To find the shear strain between [100] and [001] at which BaSrZr2O6 (P4/mmm) attains a minimum direct gap of 3.777 eV, within 0.010 eV, we performed a series of r2SCAN calculations with VASP 6.6.1. Since runs are possible only at 0, +1.8, +3.6 and +5.4 %, the answer is restricted to these values.

Starting at 0 %, we obtain 3.844 eV. With the first run at the edge of the range giving too high a value, the search could continue in one direction only, and the run at +1.8 % then gave 3.781 eV. This is close enough to the target of 3.777 eV to fall within the tolerance, which ended the search.